# The change in volume per atom of MgAu2F12 (P-4m2) as the pressure is varied

In this exercise we ask at which pressure the change in volume per atom of MgAu2F12 (P-4m2) reaches −4.8 %, within 0.3 %. We answer the question with rev-vdW-DF2 calculations in VASP. The calculations in this exercise can only be run at the following settings: 0.5, 1, 1.5 and 2 GPa.

At 1.5 GPa, where we start, the calculation gives −5.4 %.

The value lies below the target. Since one run does not show the direction, we try 2 GPa next, which gives −6.7 %.

That moved us away from the target, so the next run is on the other side, at 1 GPa. It gives −4.0 %.

Since 1 GPa and 1.5 GPa are neighbouring settings and neither of their results comes within the tolerance of the target, there is nothing left to try, even though the target of −4.8 % lies between them. We therefore record 1.5 GPa, with −5.4 %, as the closest setting, and note that linear interpolation puts the target at about 1.29 GPa.